### Searching among crystals that contain selenium for a chosen band gap

To find a crystal among 13 crystals that contain selenium whose band gap is 3.1 eV, within 0.1 eV, we run HSE06@PBE calculations in GPAW for one candidate at a time. The crystal structures had been relaxed beforehand with LDA.

The candidates and their known mean atomic mass are these:

| candidate | mean atomic mass (u) |
|---|---|
| GaTlSe2 (I4/mcm) | 108 |
| Na2Bi2Se3S (Imm2) | 92 |
| K2SeBr6 (Fm-3m) | 71 |
| K5SeCl3 (P-62m) | 42 |
| Zn4TeSe2S (Amm2) | 72 |
| MgZn2Se3 (P3m1) | 65 |
| Na2CdSe2O6 (R-3m) | 37 |
| Bi5SbTe5Se4 (Cm) | 141 |
| Cd2HgSeS2 (Cm) | 95 |
| Al4Cd2Se3S5 (Cm) | 52 |
| Zn4TeSe3 (Cm) | 78 |
| Zn3SeS2 (Cc) | 57 |
| Pb3TeSeS (P3m1) | 143 |

In earlier results for crystals that contain selenium, the mean atomic mass and the band gap mostly move in opposite directions, those with a higher mean atomic mass having a smaller band gap. We follow this trend in choosing.

The search opens with Bi5SbTe5Se4, whose band gap is 0.3 eV. Being below the target, this points to a lower mean atomic mass, so we try Zn4TeSe2S at 72 u. It yields 1.7 eV. Since the result is too low, we move to Na2CdSe2O6, whose mean atomic mass of 37 u is lower. Its result is 5.4 eV. A linear estimate from the last two results suggests a mean atomic mass near 59 u. The closest remaining candidate is Zn3SeS2, at 57 u, which yields 3.1 eV. This is the crystal that was sought, so the search ends here.